The task is to identify which of 16 crystals of space group Imm2 has a formation energy of −0.86 eV/atom, within 0.04 eV/atom. The formation energy is calculated for one candidate at a time with PBEsol in the unnamed code. Values of the volume per atom from earlier calculations are available for all candidates and are tabulated below.

```
candidate      volume per atom (Å³)
AgSi2P3                       19.09
Lu2Sc2Ga2InN7                 11.48
CoNiIrSi6                     13.51
Ga5SbAs2P2                    22.67
TaNbBi2                       22.36
Au4BrCl3                      25.45
GaIn4As2P3                    25.35
CuSi2P3                       17.68
YSc2In3N6                     12.43
GaIn2AsP2                     24.39
AuSi2P3                       18.91
SrHfAl2O6                     10.25
GaIn2Sb3                      32.50
TiAu3Pt5                      15.56
Cu2SnTe3                      27.96
Y2Sc2In3N7                    12.70
```

Within crystals of space group Imm2, earlier results show a higher formation energy for most of those with a larger volume per atom. This serves as a guide in choosing among the candidates.

The first candidate is AuSi2P3, whose formation energy comes out as −0.17 eV/atom.

The result lies above the target, so CoNiIrSi6 is taken next because of its smaller volume per atom of 13.51 Å³. It gives −0.55 eV/atom.

To lower the result, the next crystal has a smaller volume per atom: Lu2Sc2Ga2InN7, at 11.48 Å³. Its calculation gives −1.09 eV/atom.

A straight line through the last two results puts the target at a volume per atom of about 12.34 Å³. Of the remaining candidates, YSc2In3N6 comes nearest (12.43 Å³), and it gives −0.86 eV/atom.

This crystal meets the target of −0.86 eV/atom within the tolerance and is the one sought.